### Matching a target elastic constant C11 within a set of crystals of space group I4/m that contain nitrogen

This section searches 13 crystals of space group I4/m that contain nitrogen for an elastic constant C11 of 299 GPa within 7 GPa. Each candidate is calculated in turn with MACE-MPA-0 in MACE 0.3.16. The following table shows the formation energy of each candidate, taken from earlier calculations.

```
candidate,formation energy (eV/atom)
ScHf4N5,-1.8865
ZrW4N5,-0.3824
Sc4AlN5,-1.7425
Sc4GaN5,-1.5371
Sc4InN5,-1.5146
ZrTi4N5,-1.7256
Zr5CN4,-1.6181
Zr4HfN5,-1.7623
YSc4N5,-1.8779
Hf4CrN5,-1.5268
Ti5CN4,-1.6381
Hf5CN4,-1.7057
ZrHf4N5,-1.8052
```

Earlier results establish a rule that holds for crystals of space group I4/m that contain nitrogen: as the formation energy rises, the elastic constant C11 mostly falls. This rule steers the search.

The search starts at YSc4N5, whose elastic constant C11 is 366 GPa.

The value exceeds the target, so we move to Sc4GaN5, whose formation energy of -1.5371 eV/atom is higher. It gives 356 GPa.

This is too high, so we turn to a crystal with a higher formation energy: Sc4InN5, with -1.5146 eV/atom, which gives 356 GPa.

The result is too high. A higher formation energy points to ZrW4N5, with -0.3824 eV/atom, and the calculation gives 294 GPa.

This crystal meets the target of 299 GPa, and the search stops.